Tuning the band gap of Se (P3_221) by varying the biaxial strain in the (0001) plane

For Se (P3_221), find the biaxial strain in the (0001) plane that gives a band gap of 0.496 eV, within 0.010 eV. Method PBE+D3(BJ), program GPAW. The settings are limited to -1.6, -0.8, 0, +0.8 and +1.6 %.

At 0 % the result is 0.422 eV.
The result is too low. To find the direction, a run at -1.6 % follows: 0.266 eV.
The last two points, joined by a straight line, give about +0.76 %. Closest available is +0.8 %, giving 0.492 eV.
That meets the target of 0.496 eV within tolerance after three runs. Search complete.